# The band gap of crystals that contain indium and the search for a wanted value

We seek, among 8 crystals that contain indium, a crystal with a band gap of 0.8 eV to within 0.1 eV. Each candidate is calculated in turn with evGW@r2SCAN, using VASP. Before these calculations were made, the structures had been relaxed with a different method, HSE06. The table below lists the mean atomic mass, already known, for each of the candidates.

```
candidate           mean atomic mass (u)
AlGa4In3As8 (Pm)                      78
ScAlGa4In2As8 (Pm)                    74
GaInAsP (Pmm2)                        73
ScAlIn2O6 (C2/m)                      40
Al3InP4 (Amm2)                        40
ScInO3 (Pmn2_1)                       42
GaInAsP (I-4m2)                       73
Sc2AlGa4InAs8 (Pm)                    69
```

Earlier results for crystals that contain indium show that those with a higher mean atomic mass mostly have a smaller band gap. This guides the choice among the candidates. A first calculation, for GaInAsP (Pmm2), gives 1.2 eV. To bring the result down, a crystal with a higher mean atomic mass is chosen, namely AlGa4In3As8 at 78 u, and it yields 0.8 eV. This is the crystal that was sought, and the search ends here.